**Searching among cadmium-doped crystals for a chosen change in volume per atom**

Which of 10 cadmium-doped crystals comes to a change in volume per atom of 1.214 %, within 0.080 %, is found by calculating the candidates one after another with HSE06 in the unnamed code.

Earlier calculations already provide the distance to the site's neighbours of each candidate, as listed below.

| candidate | crystal structure | defect | mean distance to neighbours (Å) |
|---|---|---|---|
| Y2ZnNiO6 | R-3 | Cd-doped, cell of 40 atoms | 2.2215 |
| AlAs | NiAs type | Cd-doped, cell of 48 atoms | 2.7567 |
| GaMo2C | P6_3/mmc | Cd-doped, cell of 32 atoms | 2.9517 |
| KZn2BBr2O3 | R32 | Cd-doped, cell of 63 atoms | 2.1677 |
| SrAl4O7 | C2/c | Cd-doped, cell of 48 atoms | 2.1464 |
| ZnGa2O4 | spinel | Cd-doped, cell of 56 atoms | 2.1120 |
| Mg3Sc2Ru | P4/mmm | Cd-doped, cell of 54 atoms | 3.1405 |
| ZnGa2S4 | P-42m | Cd-doped, cell of 28 atoms | 2.5103 |
| ZnS | P6_3mc | Cd-doped, cell of 48 atoms | 2.4935 |
| GaCuTe2 | I-42d | Cd-doped, cell of 40 atoms | 2.7900 |

Previous results for cadmium-doped crystals point to a pattern. Those with a larger distance to the site's neighbours tend to have a smaller change in volume per atom, and this pattern steers the search.

1. Starting with Cd-doped Y2ZnNiO6, we find a change in volume per atom of 3.628 %.
2. To bring the value down toward the target, we take Cd-doped GaMo2C, with a larger distance to the site's neighbours of 2.9517 Å. Its result is 1.015 %.
3. Joining the last two results with a straight line points to a distance to the site's neighbours near 2.8961 Å. The closest remaining candidate is Cd-doped GaCuTe2, at 2.7900 Å, which yields 0.663 %.
4. With Cd-doped GaCuTe2, the value went the wrong way despite the rule of thumb. Clearly the distance to the site's neighbours is not the only factor, and the search continues. Since the value falls short, the search moves to Cd-doped ZnGa2S4, whose distance to the site's neighbours of 2.5103 Å is smaller. It gives 2.162 %.
5. A straight line through the last two results puts the target at a distance to the site's neighbours of about 2.6872 Å. Of the candidates left, Cd-doped AlAs comes nearest (2.7567 Å), and it gives 1.215 %.

This result is within the tolerance, and so this crystal is the answer to the search.